Which of 12 crystals of space group P4/m has a density of 9.575 g/cm³, within 0.200 g/cm³? The density is calculated for one candidate at a time. The calculations use r2SCAN in the unnamed code. Each candidate comes with a known mean atomic mass. The values are listed here.

| candidate | mean atomic mass (u) |
|---|---|
| Li2NbSbO6 | 32 |
| Li2NbVO6 | 25 |
| GaCd4Ni5 | 81 |
| Li2TaNbO6 | 38 |
| LuYP4C4 | 44 |
| Li2HfWO6 | 47 |
| Li2WSiO6 | 32 |
| Li2TiWO6 | 34 |
| LuYB4C4 | 36 |
| Ga3Mo2 | 80 |
| GaNi5Hg4 | 117 |
| Ta2Al3 | 89 |

Among crystals of space group P4/m, a higher mean atomic mass mostly goes with a higher density. Earlier results show this. We use it to pick the next candidate. Li2TaNbO6 is calculated first. The result is 5.625 g/cm³. The value falls short. So the search moves to a higher mean atomic mass. Next is GaCd4Ni5, with 81 u. It yields 9.543 g/cm³. That is close enough to 9.575 g/cm³. So this crystal is the answer. It took two runs.